Identifying a crystal with a given band gap among crystals of space group I4_1/amd

Objective: one of 9 crystals of space group I4_1/amd with a band gap of 1.705 eV, to within 0.200 eV. Method: TASK in GPAW, one candidate per run. Input structures were relaxed with PBEsol in a separate step. Prior values of mean atomic mass for every candidate are given in the table below.

| candidate | mean atomic mass (u) |
|---|---|
| TiO2 | 26.62 |
| SiO2 | 20.03 |
| MgHfN2 | 57.70 |
| HfZnN2 | 67.97 |
| ZnCr2O4 | 33.34 |
| ZrO2 | 41.07 |
| GeO2 | 34.88 |
| ScPO4 | 23.32 |
| SnO2 | 50.24 |

The selection is guided by earlier results for crystals of space group I4_1/amd: in these, the band gap mostly falls as the mean atomic mass rises.

Initial candidate: ZrO2, with 5.211 eV. Since the result is too high, the next candidate has a higher mean atomic mass. HfZnN2, with 67.97 u, gives 1.810 eV. This is the crystal that was sought, and the search ends.